# The biaxial strain in the (001) plane at which SiC7 (P-43m) attains a given maximum zone-centre phonon frequency without LO shift

The biaxial strain in the (001) plane is sought at which SiC7 (P-43m) has a maximum zone-centre phonon frequency without LO shift of 1207 cm⁻¹, within 2 cm⁻¹, using calculations with PBEsol in VASP. No settings other than 0, +0.8, +1.6 and +2.4 % were accessible to the calculations.

At +2.4 %, the first run yields 1182 cm⁻¹.

The first run, at the extreme end of the available settings, gives a value below the target, so only the settings on one side remain. The next is +1.6 %, which gives 1195 cm⁻¹.

By a linear estimate from the last two runs, the target lies at about +0.86 %. The nearest setting, +0.8 %, yields 1208 cm⁻¹.

This lies within the tolerance, and the search ends after three runs.